# La2AlGaO6 (P4/mmm): finding the pressure that gives a chosen lattice parameter a

At what pressure does the lattice parameter a of La2AlGaO6 (P4/mmm) reach 3.8070 Å, within 0.0020 Å? Calculations with PBEsol in Quantum ESPRESSO 7.5 answer this question. Only the settings 0, 2.5, 5 and 7.5 GPa can be computed.

The search starts at 0 GPa, where the value is 3.8215 Å.
At this stage the value is too high. Because pressure usually shortens the lattice parameters, the search moves to 2.5 GPa. The result is 3.8062 Å.
This meets the target of 3.8070 Å within the tolerance. The search stops after two runs.
An interpolation between the runs places the exact value of 3.8070 Å near 2.37 GPa.